The aim is to find, among 13 crystals of space group I-4m2, one whose minimum optical phonon frequency comes to 54.8 cm⁻¹, within 2.0 cm⁻¹. I ran LDA in CP2K for one candidate at a time.

From earlier calculations I already have the bulk modulus of every candidate. They are listed here:

| candidate | bulk modulus (GPa) |
|---|---|
| GaIn2As2P | 66.87 |
| GaIn2Bi2P | 49.89 |
| AlIn2AsP2 | 72.37 |
| Al2InAs2N | 87.42 |
| Al2TlP3 | 78.67 |
| Al3SbAs2 | 67.27 |
| Al2InP2N | 101.04 |
| Al2InAsP2 | 77.88 |
| Al2InSb3 | 53.12 |
| Sc2AlN3 | 168.95 |
| Si4GeSn | 81.67 |
| GaIn2Sb2P | 56.12 |
| Hg3SeS2 | 62.28 |

For crystals of space group I-4m2, the earlier data suggest a pattern: the bulk modulus and the minimum optical phonon frequency mostly rise together. So when I needed a higher minimum optical phonon frequency, I looked at candidates with a higher bulk modulus.

I started with Al2TlP3, whose minimum optical phonon frequency came out as 65.4 cm⁻¹. The result was above the target, so the next run was AlIn2AsP2, with its lower bulk modulus of 72.37 GPa. It gave 55.3 cm⁻¹. The value is close enough to 54.8 cm⁻¹, so this crystal is the one I wanted, found after two runs.